Target change in volume per atom of C (P6_3/mmc): search over the pressure

This search seeks the pressure for which the change in volume per atom of C (P6_3/mmc) equals −0.8 % within 0.1 %. All runs are LDA calculations in SIESTA 5.4.2. Only the settings 2, 4, 6 and 8 GPa are available for calculation.

The first run, at 6 GPa, gives −1.3 %. Too low a value results. A second run at 2 GPa is made to find the direction and gives −0.4 %. A linear estimate from the last two runs places the target near 3.8 GPa. The run at 4 GPa, the nearest available setting, gives −0.8 %. This result matches the target of −0.8 % within the tolerance. The search ends here, after three runs.

The table below lists all runs described above in the order in which they were made.

| pressure (GPa) | change in volume (%) |
|---|---|
| 6 | −1.3 |
| 2 | −0.4 |
| 4 | −0.8 |